## Selecting among crystals of 5 elements by band gap

We seek, among 9 crystals of 5 elements, a crystal whose band gap is 4.74 eV, to within 0.20 eV. Candidates are calculated one after another with PBE0 in VASP. The calculations start from structures relaxed with another method, PBEsol. We know the mean atomic mass of all candidates beforehand. It is given in the table.

| candidate | mean atomic mass (u) |
|---|---|
| Cs6YSc2As3Se3 (P-62m) | 96 |
| BaSrHfTiO6 (F-43m) | 55 |
| Al3In5Sb6AsP (Pm) | 93 |
| HfTiSiGeO8 (I-4m2) | 38 |
| SrCa3Hf2Sn2O12 (P-4) | 50 |
| ZrHfPdPtSi2 (Pmc2_1) | 105 |
| ZrHfTiPb3O9 (P3m1) | 72 |
| ZrHf2Si4SnO16 (P-4m2) | 39 |
| CsRbYTlCl6 (F-43m) | 72 |

Among crystals of 5 elements, a higher mean atomic mass has in earlier results mostly gone together with a smaller band gap. The search draws on this tendency.

1. The first candidate is Cs6YSc2As3Se3. Its band gap comes out as 0.90 eV.
2. The next candidate, BaSrHfTiO6, has a lower mean atomic mass of 55 u, since the last result was too low. It gives 4.75 eV.

With this result the target is met within the tolerance. This crystal is the answer, and the search took two runs.